### Searching crystals that contain aluminium for a chosen maximum zone-centre phonon frequency without LO shift

In this example, the question is which of 10 crystals that contain aluminium has a maximum zone-centre phonon frequency without LO shift of 298.93 cm⁻¹, within 10.00 cm⁻¹. We calculate the maximum zone-centre phonon frequency without LO shift for one candidate at a time, using rVV10 in the unnamed code.

Before we start, let's look at the volume per atom of each candidate, as found in earlier calculations.

| candidate | structure | volume per atom (Å³) |
|---|---|---|
| RbKAl2Br8 | Cmmm | 32.6 |
| AlCu | WC type | 13.8 |
| TiAlI6 | R3 | 35.8 |
| Al2Co | CdI2 type | 13.7 |
| Al2TeSe | R3m | 28.8 |
| Al2Cd2Se5 | P-3m1 | 25.5 |
| RbKAl2Cl8 | Cmmm | 26.3 |
| AlGaSbAs | P3m1 | 27.3 |
| RbKAl2F8 | Cmmm | 13.6 |
| Al2B2PN3 | P-6m2 | 15.7 |

Since earlier results for crystals that contain aluminium show that a larger volume per atom mostly comes with a lower maximum zone-centre phonon frequency without LO shift, the volume per atom gives us a hint about where to look.

As a first try, Al2Cd2Se5 gives 433.65 cm⁻¹. Because the result is too high, we choose RbKAl2Br8, whose volume per atom of 32.6 Å³ is larger. Its result is 299.70 cm⁻¹. That value is close enough to the target of 298.93 cm⁻¹, and this crystal is the one the search was after. It took two runs.